Among 10 crystals that contain selenium, one with an electronic permittivity of 12.331, within 0.300, is sought. Each candidate gets its own PBE+D3(BJ) calculation in the unnamed plane-wave code. Earlier calculations give the band gap of every candidate:

| candidate | band gap (eV) |
|---|---|
| Al2SeS (P-3m1) | 1.222 |
| WMoSe4 (P-6m2) | 0.787 |
| Hf3SeS5 (P31m) | 0.744 |
| AlCuSe2 (R-3m) | 0.980 |
| MoTeSe (R3m) | 0.567 |
| SiSe2 (Ibam) | 1.483 |
| Si2SeS3 (Cm) | 2.289 |
| WMo3Se8 (P-6m2) | 0.748 |
| WSeS (P6_3mc) | 0.811 |
| W4SeS7 (P3m1) | 0.743 |

For crystals that contain selenium, earlier calculations found a lower electronic permittivity mostly where the band gap is larger. The next candidate is picked on that basis. The search begins with WMo3Se8, whose electronic permittivity is 14.015. That is too high, so the next candidate should have a larger band gap: AlCuSe2, with 0.980 eV, which gives 7.838. Linear estimate from the last two results: a band gap of about 0.811 eV. Next is WSeS (0.811 eV), the closest left, with 12.454. Found after three runs: this crystal is within the tolerance of the target value.